This search determines the share of In replaced by Al that brings the volume per atom of GaIn2As3 (Imm2) to 26.3 Å³, within 0.2 Å³. Calculations use PBEsol and are performed in GPAW. Runs are available only at the following settings: 0, 25, 50, 75 and 100 %.

Starting at 75 %, the result is 23.7 Å³. The value is too low, and the direction of change is not yet known. A second run at 25 % gives 25.4 Å³. Moving further in the same direction, to 0 %, gives 26.3 Å³. The search is terminated: the tolerance is satisfied after three runs.